This entry records a search for the share of Cd replaced by Zn at which CdTe (zinc blende) has a maximum zone-centre vibration frequency of 167.03 cm⁻¹, to within 1.00 cm⁻¹. All runs use PBEsol in VASP. No settings other than 0, 25, 50, 75 and 100 % could be computed in this series.

At 50 %, the result was 169.49 cm⁻¹. As the value is too high and the direction is not yet known, a second point was calculated at 25 %. The result was 166.35 cm⁻¹. The result agrees with the target of 167.03 cm⁻¹ within the tolerance, so no further runs are needed. The search took two runs.